RbLiO (Pnma): reaching a target lattice parameter b by varying the share of Rb replaced by Na

For RbLiO (Pnma), we look for the share of Rb replaced by Na that brings the lattice parameter b to 3.4551 Å, allowing a tolerance of 0.0070 Å. Each run is a PBEsol calculation in VASP. We are restricted here to a fixed set of settings, namely 0, 25, 50 and 100 %.

A first run at 0 % gives a value of 3.4972 Å.

Too high at the first, end-of-range setting. That leaves settings on one side only. The next, 50 %, gives 3.4386 Å.

Fitting a straight line to the last two points, we expect the target at roughly 36 %. The closest available choice, 25 %, yields 3.4591 Å.

The result is within the tolerance of the target value, so no further runs are needed. In total the search took three runs.